The question was which share of As replaced by P gave GaAs (zinc blende) a linear thermal expansion coefficient at 300 K of 6.09 ×10⁻⁶/K, within 0.06 ×10⁻⁶/K. It was answered with calculations using PBEsol in VASP. Runs were possible only at the following settings: 0, 25, 50, 75 and 100 %.

At 75 %, the first run gave 5.28 ×10⁻⁶/K. As the value fell short of the target and one run could not show the direction, a second run was made at 100 %. It returned 4.87 ×10⁻⁶/K. The last two runs, joined by a straight line, pointed to about 26 %. At 25 %, the closest available setting, the result was 5.90 ×10⁻⁶/K. A straight line through the last two runs reached the target at about 11 %. The nearest setting available was 0 %, which gave 6.13 ×10⁻⁶/K. With the result within the tolerance around the target of 6.09 ×10⁻⁶/K, the search was complete after four runs.